This section describes a search among 10 crystals with the zinc-blende structure for a band gap of 0.46 eV, within a tolerance of 0.06 eV. Each candidate was calculated in turn with PBE+D3(BJ) as implemented in Quantum ESPRESSO.

The table below gives the volume per atom for each candidate, as obtained in earlier calculations.

```
candidate,volume per atom (Å³)
AlP,20.2
AlN,10.5
AlSb,29.0
InAs,28.4
InS,30.2
GaAs,22.9
AlAs,22.8
BiI,51.2
HgS,25.8
CuI,26.5
```

Among crystals with the zinc-blende structure, a larger volume per atom mostly goes with a smaller band gap, according to earlier results. This guides which candidate to try next.

Starting with AlAs, we obtain a band gap of 1.44 eV. This is too high, so the next candidate should have a larger volume per atom. We chose InS, with a volume per atom of 30.2 Å³, which gives 0.00 eV. The linear estimate based on the last two results is a volume per atom of about 27.8 Å³. We therefore calculated InAs, whose volume per atom of 28.4 Å³ is the closest among those left, and obtained 0.00 eV. Since the result is too low, we moved to a smaller volume per atom and calculated GaAs (22.9 Å³), obtaining 0.42 eV. That matches the target of 0.46 eV, so this is the crystal sought, found after four runs.